## Crystals that contain antimony: crystal with a given minimum direct gap

We seek, among 9 crystals that contain antimony, one whose minimum direct gap is 0.83 eV within 0.04 eV, calculating the minimum direct gap of one candidate at a time with HSE06@PBE in GPAW. Before these calculations, the structures had been relaxed with PBEsol. Already available for all candidates is the mean atomic mass:

```
candidate          mean atomic mass (u)
B4Sb2AsP (I-42m)                     49
Al2GaIn2Sb5 (C2)                     96
AlGa5Sb6 (Pm)                        92
Ba2BiSbO6 (C2/m)                     70
Rb3Sb (P6_3/mmc)                     95
Al2GaSbP2 (Cm)                       51
Ca2SbCl (P3m1)                       59
Al3GaSb4 (P-43m)                     80
Al2GaInSb4 (Pmm2)                    91
```

The choice is guided by earlier results for crystals that contain antimony, in which those with a higher mean atomic mass mostly have a smaller minimum direct gap. Starting with Al3GaSb4, the minimum direct gap comes out as 1.28 eV. The result exceeds the target. Next: AlGa5Sb6, whose mean atomic mass is higher (92 u). Result: 0.84 eV. This meets the target of 0.83 eV, so the search ends with this crystal.